What biaxial strain in the (100) plane gives In8Sb3As2P3 (Pm) a density of 5.225 g/cm³, within 0.020 g/cm³? SevenNet-0 calculations in SevenNet provide the answer. The choice is limited to -3, -1.5, 0, +1.5 and +3 %, since runs are possible only there.

At 0 %, the first run gives 5.136 g/cm³.

-1.5 % comes next and gives 5.216 g/cm³. It was chosen because the value so far is too low and stretching a crystal usually lowers its density.

That is close enough to 5.225 g/cm³. The search needed two runs in all.